Finding the pressure that gives BaSrTi2O6 (Pm) a target volume per atom

A volume per atom of 12.34 Å³, within 0.03 Å³, is targeted for BaSrTi2O6 (Pm) by varying the pressure. All runs were made in Quantum ESPRESSO with PBE. Calculations can be carried out at 0, 2, 4 and 6 GPa only.

At 0 GPa, a value of 12.88 Å³ is obtained. The value so far is too high. Since pressure lowers the volume per atom, the next run uses 2 GPa, which gives 12.65 Å³.

A linear estimate from the last two runs puts the target at about 4.7 GPa. The closest setting available, 4 GPa, was used and gives 12.45 Å³. A straight line through the last two runs reaches the target at about 5.1 GPa. The nearest available setting is 6 GPa, which gives 12.28 Å³. The closest result is 12.28 Å³, obtained with 6 GPa, and it is still outside the tolerance. The target of 12.34 Å³ lies between the results for 4 GPa and 6 GPa, which are neighbouring settings, so no further setting can be tried. Linear interpolation gives about 5.3 GPa as the point where the target would be reached.